**Tuning the minimum direct gap of W4Se3S5 (P3m1) through the biaxial strain in the (0001) plane**

Calculations with GFN1-xTB in tblite 0.8.0 are used to find the biaxial strain in the (0001) plane at which W4Se3S5 (P3m1) has a minimum direct gap of 1.77 eV, to within 0.01 eV. The choice is limited to -3, -2, -1 and 0 %, because runs were possible only at these settings.

A first run at 0 % results in 1.43 eV. With the first run at the limit of the range and its value too low, only the settings on the far side were left to try. -2 % came next and gave 1.77 eV. The difference from the target is within the tolerance, and the search was complete after two runs.